Tuning the density of states near the Fermi level of NiPt4 (I4/m) by share of Ni replaced by Co

For NiPt4 (I4/m), the density of states near the Fermi level should reach 1.38 states/eV per atom, give or take 0.01 states/eV per atom. The setting varied is the share of Ni replaced by Co, and each run uses PBEsol in GPAW. Runs are available only at the following settings: 0, 33.3, 66.7 and 100 %.

The first run, at 0 %, gives 1.54 states/eV per atom. Since the first value, taken at one end of the available settings, was too high, the remaining candidates all lie on a single side. Next comes 33.3 %, and it gives 1.44 states/eV per atom.

A straight line through the last two runs reaches the target at about 53 %. The nearest available setting is 66.7 %, which gives 1.37 states/eV per atom. That falls within the tolerance, which completes the search in three runs.